At which biaxial strain in the (010) plane does GaIn3As2P2 (Cm) reach a density of 4.99 g/cm³, within 0.01 g/cm³? I worked this out with MACE-MPA-0 calculations in MACE. For the setting itself, the options are limited to -1.6, -0.8, 0, +0.8 and +1.6 %.

Starting at 0 %, the calculation gave 4.89 g/cm³. With the current value too low, and given that stretching a crystal usually lowers its density, the sensible next step was -1.6 %. It produced 4.99 g/cm³. This lands close enough to the target of 4.99 g/cm³, and the search ended after two runs.